This workflow searches for the biaxial strain in the (0001) plane that brings the density of In2AsP (R3m) to 4.896 g/cm³ (tolerance 0.020 g/cm³). Each run is a PBE calculation in Quantum ESPRESSO. The permitted settings are fixed at -2.4, -1.2, 0, +1.2 and +2.4 %, and no other values can be requested.

A first calculation at 0 % returns 4.967 g/cm³. At this point the result is too high. It is known that stretching a crystal usually lowers its density, so the search moves to +2.4 %, obtaining 4.800 g/cm³.

Drawing a straight line through the two most recent points suggests about +1.0 %. The closest setting that can be used is +1.2 %, yielding 4.883 g/cm³. That is within the tolerance of the target value, and no further runs are needed.